The task is to find, among 13 films that contain magnesium, a crystal whose electron affinity is 3.16 eV within 0.05 eV. The calculations use PBEsol in GPAW. They are done one candidate at a time. The atomic positions and cells had already been relaxed with r2SCAN.

Previous calculations already give one property for each candidate. That property is the band gap. The table shows it.

```json
[
  {"candidate": "SrMgSe2(110)", "crystal structure": "P4/mmm", "film": "8.9 Å", "band gap (eV)": 0.9},
  {"candidate": "MgSiO3(001)", "crystal structure": "C2/c", "film": "9.8 Å", "band gap (eV)": 3.0},
  {"candidate": "Mg2TeSe(11-20)", "crystal structure": "–", "film": "8 Å, Te at the surface", "band gap (eV)": 2.7},
  {"candidate": "MgCdHgTe3(010)", "crystal structure": "Imm2", "film": "4.6 Å", "band gap (eV)": 1.8},
  {"candidate": "MgPb2Te2Se(110)", "crystal structure": "I4mm", "film": "6.3 Å", "band gap (eV)": 0.7},
  {"candidate": "Mg5Te3Se2(100)", "crystal structure": "C2/m", "film": "9.2 Å", "band gap (eV)": 1.5},
  {"candidate": "MgCd5SeS5(10-10)", "crystal structure": "P31m", "film": "18.6 Å", "band gap (eV)": 1.6},
  {"candidate": "MgSe(11-20)", "crystal structure": "–", "film": "8 Å, Se at the surface", "band gap (eV)": 2.8},
  {"candidate": "MgO(001)", "crystal structure": "–", "film": "8 Å, Mg at the surface", "band gap (eV)": 3.8},
  {"candidate": "MgTe(110)", "crystal structure": "rock salt", "film": "12.5 Å", "band gap (eV)": 0.5},
  {"candidate": "Mg4Se3S(11-20)", "crystal structure": "P-6m2", "film": "11.1 Å", "band gap (eV)": 2.2},
  {"candidate": "MgZnO2(11-20)", "crystal structure": "P3m1", "film": "4.9 Å", "band gap (eV)": 2.2},
  {"candidate": "MgCd2Te2Se(010)", "crystal structure": "Cm", "film": "11.2 Å", "band gap (eV)": 1.6}
]
```

The trend holds within films that contain magnesium. Earlier results link a larger band gap to a smaller electron affinity in most cases. So the band gap guides the choice.

1. Starting with SrMgSe2(110), we obtain 3.76 eV.
2. Too high. The next choice is MgCd2Te2Se(010), whose band gap is larger, at 1.6 eV. Its result is 3.99 eV.
3. This goes against the rule of thumb: MgCd2Te2Se(010) lies further from the target. The band gap alone does not decide the outcome. We go on. We are above the target. We pick a crystal with a larger band gap. That is Mg2TeSe(11-20), with 2.7 eV, and it gives 3.41 eV.
4. The linear estimate from the last two results is a band gap of about 3.2 eV. Among the remaining candidates, MgSiO3(001) is nearest, with 3.0 eV. The result is 3.14 eV.

This is the crystal we wanted. No further candidates are needed.